This report tracks a search: we vary the strain along [11-20] under uniaxial stress for CrCdSe2 (R3m) until its transverse strain reaches −0.37 % within 0.08 %, calculating with SevenNet-0 in SevenNet 0.13.0. We restrict the search to -2, -1, +1 and +2 %, since the setup allows runs at these settings only.

We begin with a run at −1 %, which gives 0.40 %. The result so far is too high. Since a crystal that is stretched in one direction usually shrinks across it, the search moves to +2 %, which gives −0.82 %. A straight line through the last two runs reaches the target at about +0.9 %. The nearest available setting is +1 %, and it gives −0.41 %. The result matches −0.37 % within the tolerance, and the search stops after three runs.